Using PBE+U in SIESTA, I looked for the strain along [001] under uniaxial stress at which the mean nearest-neighbour distance of BaSrHfTiO6 (Pmmm) equals 2.1655 Å to within 0.0010 Å. Only the following settings could be computed: -3, -2, -1 and 0 %.

The first calculation, at −2 %, comes out at 2.1739 Å.

So far the value was too high. It is well established that stretching a crystal usually moves its atoms apart, so the next setting to try was −3 %, and it gave 2.1659 Å. This is within the tolerance, so the search is over.